This entry records a search for the biaxial strain in the (100) plane at which KZrCuS3 (Cmcm) attains a band gap of 0.693 eV to within 0.008 eV, using PBE in VASP. Calculations for this entry are available only at -1, 0, +1 and +2 %.

The search begins at 0 %, where the result is 0.637 eV. The value lies below the target. With only one point it is unclear in which direction to move, so the next run is at +1 %. It gives 0.584 eV. A straight line through the last two runs reaches the target at about -1.1 %. The nearest available setting is -1 %, which gives 0.689 eV. The result lies within the allowed deviation from the target, so the search ends after three runs.